Among 10 crystals of space group Cmc2_1, the aim is to find a crystal with a maximum zone-centre phonon frequency without LO shift of 1046.7 cm⁻¹, within 30.0 cm⁻¹. The calculations use PBEsol in GPAW and treat one candidate at a time.

The table below collects the volume per atom of the candidates, as found in earlier calculations.

\begin{tabular}{lr}
\hline
candidate & volume per atom (Å³) \\
\hline
Si2As2O & 19.76 \\
Ag2GeTe3 & 30.15 \\
Cs2S3 & 32.95 \\
Ti2N2O & 16.29 \\
Ag2SnTe3 & 32.23 \\
Si2P2S & 19.57 \\
AlGa2As3 & 22.99 \\
Ag2SiTe3 & 29.27 \\
Na2Se3 & 23.66 \\
Si2N2O & 12.08 \\
\hline
\end{tabular}

Since earlier results for crystals of space group Cmc2_1 show that those with a larger volume per atom mostly have a lower maximum zone-centre phonon frequency without LO shift, the volume per atom of each candidate offered a guide to where its maximum zone-centre phonon frequency without LO shift would lie.

Ti2N2O is calculated first. Its maximum zone-centre phonon frequency without LO shift is 868.8 cm⁻¹.

The result is too low. Turning to a smaller volume per atom, the next candidate is Si2N2O (12.08 Å³), which gives 1053.0 cm⁻¹.

This crystal is the one that was looked for, and the search ends after two runs.